Here we search among crystals. There are 11 barium-doped crystals that contain oxygen to choose from. We want a change in volume per atom of 3.972 % (within 0.090 %). Each calculation uses Quantum ESPRESSO 7.5 with PBE and covers one candidate.

Before we start, here is the distance to the site's neighbours of each candidate, taken from earlier calculations.

```
candidate  crystal structure                      defect  mean distance to neighbours (Å)
K2CaC2O6                R-3m  Ba-doped, cell of 44 atoms                           2.9511
CsLiSO4                 P6_3  Ba-doped, cell of 28 atoms                           3.0586
SrTiO3      cubic perovskite  Ba-doped, cell of 40 atoms                           2.8296
LaYAl2O6                 R32  Ba-doped, cell of 40 atoms                           2.5830
CaTi2PbO6               P4mm  Ba-doped, cell of 40 atoms                           2.7762
Rb2Sn2O3                R-3m  Ba-doped, cell of 28 atoms                           2.9492
KNbSO2                  P4mm  Ba-doped, cell of 30 atoms                           2.9461
La5YO9                  P3m1  Ba-doped, cell of 45 atoms                           2.5821
SrCaTi2O6              I-42m  Ba-doped, cell of 40 atoms                           2.8159
LaNbO4                I4_1/a  Ba-doped, cell of 24 atoms                           2.7000
La2O3                  P-3m1  Ba-doped, cell of 30 atoms                           2.7490
```

Here a rule from barium-doped crystals that contain oxygen helps. As the distance to the site's neighbours goes up, the change in volume per atom mostly goes down in these crystals. We choose accordingly.

1. We begin with Ba-doped CsLiSO4. Its calculated change in volume per atom is -0.224 %.
2. With the result below the target, the search moved to Ba-doped LaNbO4, whose distance to the site's neighbours is smaller at 2.7000 Å, and obtained 3.924 %.

The search ends here. Ba-doped LaNbO4 comes out at 3.924 %, which meets the target of 3.972 %.